### Finding a crystal with a wanted maximum atomic spin moment among crystals of space group P-62m

Which of these 9 crystals of space group P-62m reaches a maximum atomic spin moment of 2.19 μB, to within 0.10 μB? To find out, we run PBEsol calculations in FLEUR, one crystal after another. The table below lists the density of states near the Fermi level of each candidate, taken from earlier calculations.

| candidate | DOS within 0.2 eV of the Fermi level (states/eV per atom) |
|---|---|
| Ta2CrN3 | 0.3 |
| CeMgPd | 2.6 |
| TaMnSi | 0.6 |
| CeHgPd | 2.5 |
| CoRhAs | 1.2 |
| NbMnSi | 0.7 |
| MnFeAs | 0.6 |
| MnAuP | 0.8 |
| MnRuAs | 0.5 |

Previous results for crystals of space group P-62m show maximum atomic spin moment mostly decreasing as density of states near the Fermi level increases, so the candidates are chosen with that in mind.

1. Our first calculation is for CoRhAs, with a result of 1.11 μB.
2. Since we fell short, the next choice is MnRuAs, with a lower density of states near the Fermi level of 0.5 states/eV per atom. Its result is 3.57 μB.
3. Going by a straight line through the last two points, the target should sit at a density of states near the Fermi level of about 0.9 states/eV per atom. The best match still available is MnAuP, with 0.8 states/eV per atom. Its result is 3.31 μB.

Summary of the search: the results so far, together with the rule that steered it, place the wanted density of states near the Fermi level between 0.8 states/eV per atom and 1.2 states/eV per atom. None of the candidates left untried falls within those bounds, so the search ends with no match. The closest value came from CoRhAs, at 1.11 μB.